To establish the thickness of a film with (10-10) faces at which the electron affinity of KAgBr2 (P-3m1) equaled 3.06 eV to within 0.02 eV, a series of HSE06@PBE calculations was run in GPAW 26.7.0. All calculations used structures previously relaxed with r2SCAN. Only the settings 3.7, 7.3, 11 and 14.7 Å were available for the calculations.

We started at 7.3 Å and obtained 2.84 eV.

The first value was too low. To find the direction of change, a run at 14.7 Å was added, yielding 3.07 eV. This met the target of 3.06 eV within the tolerance, completing the search after two runs.